This search finds the biaxial strain in the (001) plane that brings the mean nearest-neighbour distance of InPt5P (P4/mmm) to 2.532 Å, with a tolerance of 0.002 Å. All runs were done with PBEsol in VASP 6.6.1. For this question, the choice is limited to -1.5, -0.75, 0, +0.75 and +1.5 %, since those are the only settings at which runs are possible.

A first calculation at -0.75 % returns 2.520 Å.

The current value is too low, and stretching a crystal usually moves its atoms apart. This points to 0 % as the next setting. The run gives 2.532 Å. That meets the target within the tolerance, which ends the search after two runs.